We sought the share of Ga replaced by Al at which the lattice parameter c of GaInSbAs (P3m1) reaches 7.2267 Å, within 0.0010 Å. The lattice parameter c was calculated with PET-OMat-S in UPET. Only 0, 33.3, 66.7 and 100 % are available as settings for the runs.

At 66.7 %, the result is 7.2378 Å. This is too high. To find the direction, we made a second run at 100 %, which gives 7.2261 Å. This is within the tolerance, and the search ends.